To find the biaxial strain in the (111) plane for which the birefringence of AlN (zinc blende) equals -0.022 within 0.002, we run a series of PW91 calculations in VASP 6.6.1. The calculations are limited to a fixed set of settings, namely -2, -1, 0, +1 and +2 %.

At 0 %, the starting point, the result is 0.000. The value is above the target. One run alone cannot tell us the direction, so we try −2 % next and obtain 0.021. A straight line through the last two runs reaches the target at about +2.1 %. The nearest available setting is +2 %, which gives -0.022. This is close enough to the target of -0.022, within the tolerance, and the search ends after three runs.